The aim is to find the biaxial strain in the (0001) plane at which ScTaC2 (R-3m) has a mean nearest-neighbour distance of 2.2636 Å, to within 0.0010 Å. Each run uses r2SCAN in the unnamed plane-wave code. The accessible settings are limited to -0.8, 0, +0.8 and +1.6 %.

The first run, at -0.8 %, gives 2.2378 Å. It is established that stretching a crystal usually moves its atoms apart. With the value so far too low, the search continues at 0 %. The result is 2.2462 Å. A straight line through the last two runs reaches the target at about +1.66 %. The nearest available setting is +1.6 %, which gives 2.2637 Å. This meets the tolerance. The search is complete.